Using SevenNet-l3i5 in SevenNet 0.13.0, we calculate the Young's modulus of 13 crystals of space group P4/mmm that contain platinum one by one until a value of 169 GPa, within 5 GPa, turns up. Earlier calculations give the following values of formation energy for the candidates:

| candidate | formation energy (eV/atom) |
|---|---|
| Hf2CuPt | −0.5937 |
| CoNiPt6 | −0.0723 |
| Ni5Pd2Pt | 0.0009 |
| CoNiPt4 | −0.0723 |
| Fe2CoPt | −0.1931 |
| Fe5Co4Pt | −0.1220 |
| Ti2CuPt | −0.5025 |
| Fe2Ni5Pt | −0.1001 |
| CoNi6Pt | −0.0155 |
| Fe3Pt2 | −0.2247 |
| MnPt | −0.3929 |
| Ta2CuPt | −0.1946 |
| FeCo6Pt | −0.0540 |

Among crystals of space group P4/mmm that contain platinum, a higher formation energy has mostly gone with a higher Young's modulus in earlier results, and this guides which candidate we try.

First up is Ta2CuPt, which gives 100 GPa.

That's too low, so next is a crystal with a higher formation energy: Ni5Pd2Pt, at 0.0009 eV/atom. It gives 167 GPa.

The value is within the tolerance, so the search ends with this crystal after two runs.